The task is to find the pressure that gives MgSe (wurtzite) a minimum direct gap of 2.81 eV within 0.02 eV. Each run is an LDA calculation in Quantum ESPRESSO. Runs are restricted to the following settings: 0, 1.5, 3, 4.5 and 6 GPa.

I started at 4.5 GPa, which gives 2.85 eV. Too high, and one result says nothing about the direction. The next run, at 1.5 GPa, gives 2.65 eV.

The target lies between the results at 1.5 GPa and 4.5 GPa, so the next run is at 3 GPa, between the two. It gives 2.75 eV. The target of 2.81 eV lies between the results for the neighbouring settings 3 GPa and 4.5 GPa, but neither is within the tolerance. The closer one is 4.5 GPa, at 2.85 eV. A straight line between the two results reaches the target at about 3.9 GPa.

For reference, this is the full list of runs, in the sequence they were carried out:

```
pressure (GPa)  minimum direct gap (eV)
4.5                                2.85
1.5                                2.65
3                                  2.75
```